### Progress on finding a wanted density among crystals that contain selenium

This report follows a search among 9 crystals that contain selenium. The target is a density of 4.21 g/cm³ within 0.10 g/cm³, and we calculate each candidate with PBE in VASP 6.6.1.

Each candidate comes with a known mean atomic mass, listed below.

```
candidate           mean atomic mass (u)
Pb2SeS (R-3m)                      131.4
TaTl3Se4 (I-43m)                   138.7
Ge4SnTe3Se2 (I4mm)                  95.0
Sn2PbSeS2 (Cmcm)                    98.0
MnNi6Se8 (Fm-3m)                    69.3
Ca4Te3Se (Pm-3m)                    77.8
MgCd3SeS3 (P3m1)                    67.1
Mg2Zn3SeS4 (R3m)                    45.2
Mg3Cd3Te5Se (P3m1)                  93.9
```

Earlier results for crystals that contain selenium show that those with a higher mean atomic mass mostly have a higher density, and this guides the choice.

Our first calculation, for TaTl3Se4, yields a density of 7.03 g/cm³. We are above the target and move to a lower mean atomic mass: Mg3Cd3Te5Se, at 93.9 u, yields 4.57 g/cm³. Too high. We therefore turn to Ca4Te3Se, whose mean atomic mass is lower at 77.8 u, and obtain 4.14 g/cm³. This is the crystal in question, and the search ends after three runs.